## A search among crystals of two elements for a given effective electron mass

We want to find, among 10 crystals of two elements, one whose effective electron mass is 0.349 mₑ to within 0.030 mₑ. Each candidate is calculated in turn with PBE in ABINIT 10.8.3. Earlier calculations already give the band gap of each candidate, as listed in the table below.

| candidate | band gap (eV) |
|---|---|
| SnO2 (I4_1/amd) | 1.346 |
| CuCl (zinc blende) | 0.505 |
| MgO (P6_3mc) | 3.449 |
| YF3 (Fm-3m) | 5.725 |
| KF (rock salt) | 5.993 |
| BAs (zinc blende) | 1.216 |
| BeS (wurtzite) | 3.703 |
| MgH2 (rutile) | 3.710 |
| Li3Bi (Fm-3m) | 0.369 |
| HfO2 (P2_1/c) | 4.038 |

Among crystals of two elements, a larger band gap has mostly gone together with a larger effective electron mass in earlier results. We use this to choose the next candidate.

1. The first candidate is KF, and its effective electron mass comes out as 0.553 mₑ.
2. Because the result is too high, we choose YF3 next, whose band gap of 5.725 eV is smaller. Its value is 0.906 mₑ.
3. The result for YF3 moved away from the target, against the rule of thumb, so the band gap is clearly not all that counts. The search continues. Because the result is too high, we choose BeS next, whose band gap of 3.703 eV is smaller. Its value is 0.428 mₑ.
4. Fitting a straight line through the two most recent results gives a band gap of about 3.369 eV, and the nearest remaining candidate, MgO at 3.449 eV, yields 0.338 mₑ.

This crystal therefore fulfils the search, which ends after four runs.